### Search among crystals that contain tin for a target volume per atom

We searched 10 crystals that contain tin for one with a volume per atom of 24.09 Å³ (within 0.60 Å³). Candidates were calculated one after another with PBE+U in VASP 6.6.1. The table below gives the known mean atomic mass of each candidate.

| candidate | structure | mean atomic mass (u) |
|---|---|---|
| FeSn3O2F10 | C2/m | 40 |
| BaTiSnPbO6 | F-43m | 61 |
| Gd3Rh9Si2Sn3 | P-62m | 106 |
| NaMnSn3O8 | Cm | 43 |
| Na2CoSn2O6 | Fdd2 | 40 |
| Sr2Eu2Pd7Sn9 | P-4m2 | 115 |
| Gd3Ho2Sn3 | P6_3/mcm | 145 |
| Eu2Zn3Sn | Pmc2_1 | 103 |
| Sr3VSnO7 | I4mm | 45 |
| EuTmHg2Sn | P4_2/mnm | 168 |

Among crystals that contain tin, a higher mean atomic mass had mostly gone with a larger volume per atom in earlier results, and we chose candidates accordingly.

1. First calculated was Gd3Rh9Si2Sn3, with a volume per atom of 17.46 Å³.
2. Since the result was too low, we chose EuTmHg2Sn, with a higher mean atomic mass (168 u). Its result was 27.66 Å³.
3. A linear estimate gave about 146 u for the mean atomic mass. The closest candidate left was Gd3Ho2Sn3, with 145 u, and it came out at 29.07 Å³.
4. This went the wrong way for Gd3Ho2Sn3, contrary to the rule of thumb. Clearly the mean atomic mass did not account for everything, and the search continued. Since the result was too high, we chose Sr2Eu2Pd7Sn9, with a lower mean atomic mass (115 u). Its result was 24.36 Å³.

It was within the tolerance, so this crystal was the one sought and the search stopped.